Which of 11 crystals of four elements reaches a maximum zone-centre phonon frequency without LO shift of 674 cm⁻¹, within 20 cm⁻¹? To answer this, the maximum zone-centre phonon frequency without LO shift is computed with PET-OMat-S+D3(BJ) in UPET for one candidate at a time. The following table gives the bulk modulus of the candidates, taken from calculations made earlier.

```
candidate,structure,bulk modulus (GPa)
CsTlICl,P4mm,11.7
Zn2HgSe2S,Imm2,60.1
GaTlTeSe,P-6m2,27.4
Ga4In4Se5S3,P3m1,29.8
ScAlGaN3,P3m1,230.3
GaIn5Se5S,Cm,28.5
LaFe2BiO6,R3,134.3
GaInBiAs,R3m,46.2
ZrSn2Se2S4,P3m1,40.5
LuScB2S6,R-3,75.0
ZnAlGaSe4,I-4,43.3
```

In earlier results for crystals of four elements, crystals whose bulk modulus is higher mostly have a maximum zone-centre phonon frequency without LO shift that is higher, which serves as a guide for the selection. Beginning with CsTlICl, the workflow obtains a maximum zone-centre phonon frequency without LO shift of 111 cm⁻¹. The result falls short of the target, so the search moves to ScAlGaN3, whose bulk modulus of 230.3 GPa is higher. It gives 701 cm⁻¹. This is too high, so the next candidate should have a lower bulk modulus. The choice is LaFe2BiO6, whose bulk modulus is 134.3 GPa, and it gives 672 cm⁻¹. This crystal satisfies the target within the tolerance, which ends the search after three runs.